**Films that contain sulfur and their ionisation energies: finding a match**

So here's the problem: of 13 films that contain sulfur, which one has an ionisation energy of 5.93 eV, to within 0.06 eV? We'll compute the ionisation energy one candidate at a time, with PBEsol in Quantum ESPRESSO.

The table below lists the band gap for every candidate, taken from earlier calculations.

<table>
<tr><th>candidate</th><th>crystal structure</th><th>film</th><th>band gap (eV)</th></tr>
<tr><td>Cd2TeS(11-20)</td><td>–</td><td>8 Å, Te at the surface</td><td>1.84</td></tr>
<tr><td>Cd4Se3S(10-10)</td><td>–</td><td>15 Å, S at the surface</td><td>1.04</td></tr>
<tr><td>HgS(110)</td><td>zinc blende</td><td>14.6 Å</td><td>0.27</td></tr>
<tr><td>ZnCd2SeS2(100)</td><td>I-4m2</td><td>6.1 Å</td><td>1.52</td></tr>
<tr><td>Ag2GeS3(010)</td><td>Cmc2_1</td><td>3.5 Å</td><td>1.46</td></tr>
<tr><td>MgZn2CdS4(11-20)</td><td>P3m1</td><td>9.8 Å</td><td>2.38</td></tr>
<tr><td>Hg2TeS(11-20)</td><td>R3m</td><td>6.6 Å</td><td>0.74</td></tr>
<tr><td>LiScS2(11-20)</td><td>P-6m2</td><td>4.3 Å</td><td>1.99</td></tr>
<tr><td>Zn3HgS4(11-20)</td><td>P3m1</td><td>5.8 Å</td><td>2.12</td></tr>
<tr><td>Pb5SeS4(010)</td><td>Immm</td><td>11.9 Å</td><td>1.04</td></tr>
<tr><td>ZnCdSeS(11-20)</td><td>P3m1</td><td>6.0 Å</td><td>2.06</td></tr>
<tr><td>Cd5Se2S3(100)</td><td>I-4m2</td><td>6.3 Å</td><td>1.51</td></tr>
<tr><td>Cu2S(001)</td><td>P4_32_12</td><td>13.0 Å</td><td>0.92</td></tr>
</table>

For films that contain sulfur, the band gap and the ionisation energy have mostly risen together in earlier results: a larger band gap, a higher ionisation energy. That tells us where to look next. First we calculate Hg2TeS(11-20). The result is 5.21 eV. The result is below the target, so we pick a crystal with a larger band gap, namely ZnCd2SeS2(100) at 1.52 eV, and get 5.60 eV. Fitting a straight line through the last two results gives a band gap near 2.18 eV. We pick Zn3HgS4(11-20), at 2.12 eV, the nearest one left, and get 6.07 eV. The linear estimate says a band gap of about 1.94 eV. The best match left is LiScS2(11-20), with 1.99 eV, and it comes out at 5.56 eV. A straight line through the last two results puts the target at a band gap of about 2.08 eV. Of the crystals left, ZnCdSeS(11-20) comes nearest with 2.06 eV, and it gives 5.93 eV. This result falls within the tolerance, which makes this crystal the one being looked for.